Biaxial strain in the (001) plane and the mean nearest-neighbour distance of TiTaSi4 (C2/m)

The question addressed here is at which biaxial strain in the (001) plane the mean nearest-neighbour distance of TiTaSi4 (C2/m) comes to 2.501 Å within 0.001 Å. Calculations with MACE-MPA-0 in MACE provide the answer. Runs can be carried out at -0.5, 0, +0.5 and +1 %, and at no other setting.

At 0 %, the initial run gives 2.494 Å. Physical reasoning fixes the next step. The present value is too low, and stretching a crystal usually moves its atoms apart, so the search continues with +0.5 %, giving 2.498 Å. The last two runs, joined by a straight line, point to roughly +0.87 %. At +1 %, the closest setting that can be used, the result is 2.501 Å. With the result inside the tolerance, the search is complete after three runs.